Adjusting the share of N replaced by C to reach a target volume per atom in TiMo3N4 (P-6m2)

The task is to find the share of N replaced by C at which TiMo3N4 (P-6m2) has a volume per atom of 10.30 Å³, within 0.03 Å³. For this, calculations are made with PBEsol in the unnamed code. Runs are restricted to a fixed set of settings, namely 0, 25, 50, 75 and 100 %.

To begin with, a calculation is made at 0 %. It gives 9.71 Å³. A value that is too low was found at the first setting, which lies at the edge of the available range. All remaining candidates are on one side of it. 50 % is therefore chosen, and the result is 9.99 Å³. Since the last step was in the right direction but too short, the next run is made at 75 %, further along. It gives 10.16 Å³. A linear estimate from the last two runs puts the target at about 96 %. Since the nearest setting that can be used is 100 %, the next run is made there. It gives 10.30 Å³. The required accuracy has been reached, and the search is finished with four runs.